Finding a crystal with a target elastic constant C13 among crystals of space group I4/mmm that contain molybdenum

Among 9 crystals of space group I4/mmm that contain molybdenum, we look for an elastic constant C13 of 188 GPa within 4 GPa, calculating one candidate after another with PBEsol in VASP.

Earlier calculations give the formation energy of each candidate:

| candidate | formation energy (eV/atom) |
|---|---|
| Ta2Mo | -0.14 |
| W2Mo | -0.01 |
| Pd8Mo | -0.12 |
| MoGe2 | -0.24 |
| TaMo2 | -0.17 |
| MoSi2 | -0.60 |
| NbMo2 | -0.11 |
| Pd3Mo | -0.09 |
| Ti2MoN3 | -1.41 |

Candidates are chosen using a trend seen in earlier results for crystals of space group I4/mmm that contain molybdenum. Those with a higher formation energy mostly show a higher elastic constant C13.

1. We begin with MoSi2, which gives 96 GPa.
2. Too low. The next choice is W2Mo, whose formation energy of -0.01 eV/atom is higher, and its result is 201 GPa.
3. A straight line through the last two results puts the target at a formation energy of about -0.08 eV/atom. Of the remaining candidates, Pd3Mo comes nearest (-0.09 eV/atom), and it gives 192 GPa.

With this, the crystal that was looked for is found.